Locating the wanted density of states near the Fermi level among films that contain hafnium

Among 8 films that contain hafnium, the workflow seeks one with a density of states near the Fermi level within 0.020 states/eV per atom of 0.195 states/eV per atom, calculating the density of states near the Fermi level with r2SCAN in GPAW for one candidate at a time. The following mean nearest-neighbour distances come from earlier calculations on the candidates.

```
candidate,crystal structure,film,mean nearest-neighbour distance (Å)
HfReSi(10-10),P-62m,12.0 Å,2.560
Hf2Ge(101),I4/mcm,4.1 Å,2.775
HfTa2Si6(001),C222,19.9 Å,2.587
HfTa2Ge6(001),C222,20.5 Å,2.670
HfVSi(100),P4/nmm,9.1 Å,2.575
Hf3Si2(100),P4/mbm,14.0 Å,2.615
HfSe(11-20),WC type,3.5 Å,2.714
Hf2TaC3(010),Immm,9.1 Å,2.216
```

Within films that contain hafnium, candidates with a larger mean nearest-neighbour distance have mostly shown a higher density of states near the Fermi level in earlier results, which directs the selection.

The search starts with HfTa2Ge6(001), whose density of states near the Fermi level comes out as 0.434 states/eV per atom. Since the value is too high, the next candidate is HfReSi(10-10), whose mean nearest-neighbour distance is smaller (2.560 Å). Result: 0.440 states/eV per atom. For HfReSi(10-10), the result moved the wrong way despite its mean nearest-neighbour distance, so the rule of thumb is not exact. The search goes on. Next, with a smaller mean nearest-neighbour distance: Hf2TaC3(010) (2.216 Å), giving 0.192 states/eV per atom. With this crystal the target 0.195 states/eV per atom is met, and the search ends after three runs.